### Picking one of the point defects in crystals that contain nitrogen by its substitution energy

This section searches 10 point defects in crystals that contain nitrogen for one with a substitution energy of -1.633 eV. A deviation of 0.200 eV is allowed. Each candidate is calculated separately with MACE-MPA-0 in MACE 0.3.16.

We begin with known values. The following table gives the change in volume per atom of each candidate from earlier calculations.

```
candidate   crystal structure                      defect  change in volume (%)
Hf3Si3N8                   C2  Ga-doped, cell of 28 atoms                  2.65
TaWCN                    Pmm2   P-doped, cell of 32 atoms                  2.58
ZrTi3N4                  Cmmm   O-doped, cell of 32 atoms                  0.53
Al2GaIn3N6                 Cm   P-doped, cell of 24 atoms                  4.87
GaInSbN                   R3m  Cd-doped, cell of 28 atoms                  0.74
Li4NF                  I4_1/a   C-doped, cell of 48 atoms                  2.49
LaY4N5                   R-3m   O-doped, cell of 30 atoms                 -0.37
W2MoN3                  P-6m2  Ta-doped, cell of 24 atoms                  0.95
Ti3InN4                 Pm-3m   S-doped, cell of 32 atoms                  3.03
ScAlGa4N6                  Cm   P-doped, cell of 36 atoms                  3.63
```

Among point defects in crystals that contain nitrogen, a larger change in volume per atom mostly goes with a higher substitution energy. This is known from earlier results. It helps us choose the next candidate. The first candidate is P-doped ScAlGa4N6. Its substitution energy comes out as 3.643 eV. This is too high. The next choice is O-doped LaY4N5, which has a smaller change in volume per atom of -0.37 %. Its result is -3.592 eV. I drew a straight line through the last two results. It meets the target at a change in volume per atom of roughly 0.71 %. Cd-doped GaInSbN is nearest to this, with 0.74 %, and gives 0.980 eV. A straight line through the last two results puts the target at a change in volume per atom of about 0.11 %. Of the remaining candidates, O-doped ZrTi3N4 comes nearest, with 0.53 %. It gives -1.786 eV. This crystal meets the target. No further candidates need to be checked.